The aim is to find the biaxial strain in the (100) plane at which SiO2 (I-42d) has a volume per atom of 15.532 Å³, within 0.080 Å³. Method: PBEsol in GPAW 26.7.0. The available settings are -2.4, -1.2, 0, +1.2 and +2.4 %, and no others can be run.

A run at 0 % yields 15.128 Å³. So far the result is too low. Because stretching a crystal usually gives it more volume, the search moves to +2.4 %, which gives 15.983 Å³. A straight line through the two latest runs points to about +1.1 %. The run at +1.2 %, closest to it, gives 15.545 Å³. That result is close enough to 15.532 Å³. The search stops after three runs.